## Ga2InAsP2 (Imm2): adjusting strain along [100] under uniaxial stress to obtain a required mean nearest-neighbour distance

This brief records a search for the strain along [100] under uniaxial stress that brings the mean nearest-neighbour distance of Ga2InAsP2 (Imm2) to 2.4484 Å, to within 0.0010 Å, using PBE as implemented in CP2K 2026.2. Results can be obtained at -2.4, -1.2, 0, +1.2 and +2.4 %. Intermediate or additional settings are not available.

Starting at 0 %, the value obtained is 2.4568 Å.

At this stage the result is too high. It is known that stretching a crystal usually moves its atoms apart. The search therefore moves to -1.2 %, where the value is 2.4485 Å. This lies within the tolerance, and the search ends here.